# Finding the thickness of a film with (10-10) faces at which AlN (wurtzite) reaches a target electron affinity

The aim of this part is to find the thickness of a film with (10-10) faces at which the electron affinity of AlN (wurtzite) reaches 2.929 eV, to within 0.009 eV, using PBE calculations in PySCF. For the structures, I used geometries that had been relaxed earlier with PBEsol. Only the settings 8.1, 10.8, 13.5 and 16.2 Å were available for the runs.

The search begins at 16.2 Å, where the result is 2.750 eV. A value below the target was obtained in the first run, which used a setting at one end of the range. The search is therefore continued on the one remaining side, with 13.5 Å. The result is 2.784 eV. Because the last step was in the right direction but too small, 10.8 Å was tried next, further along, and it gives 2.844 eV. Since the last change moved the value the right way but not far enough, I went further to 8.1 Å, where the result is 2.933 eV. Since this result lies within the tolerance, the search was complete after four runs.